# Looking through crystals that contain vanadium for the density of states near the Fermi level we are after

The goal is a density of states near the Fermi level of 0.588 states/eV per atom, within 0.020 states/eV per atom. The candidates are 11 crystals that contain vanadium. We compute them one by one using PBEsol in SIESTA. First, the known values. Earlier calculations give each candidate's volume per atom, as listed here.

| candidate | structure | volume per atom (Å³) |
|---|---|---|
| ScVH2 | Pmmm | 10.05 |
| NbV2In | Ama2 | 16.21 |
| VO2 | rutile | 9.63 |
| VAl2Ge | P4/mmm | 14.77 |
| HfV2W3 | Cmmm | 15.54 |
| Li2VAgO4 | P-6m2 | 11.96 |
| TaVSi2 | R-3m | 15.38 |
| VMoN2 | P-6m2 | 9.19 |
| VWCN | R3m | 9.66 |
| VO2 | P4_2/mnm | 9.65 |
| VMoN2 | P-3m1 | 9.18 |

Here is a rule of thumb for crystals that contain vanadium. When the volume per atom is larger, the density of states near the Fermi level is mostly higher, too. Earlier results support this, and we use it to choose.

We calculate ScVH2 first and get 0.559 states/eV per atom.

Below target. We go to Li2VAgO4, with its larger volume per atom of 11.96 Å³, and get 0.218 states/eV per atom.

That is a step back. Li2VAgO4 moved away from the target, against the trend. So the volume per atom alone does not decide it. We fell short. So we pick HfV2W3, which has a larger volume per atom of 15.54 Å³. The result is 0.995 states/eV per atom.

Too high. We move to VAl2Ge, whose volume per atom is smaller at 14.77 Å³. That gives 0.589 states/eV per atom.

That is close enough to the target. This crystal is the one, and it took four runs to find.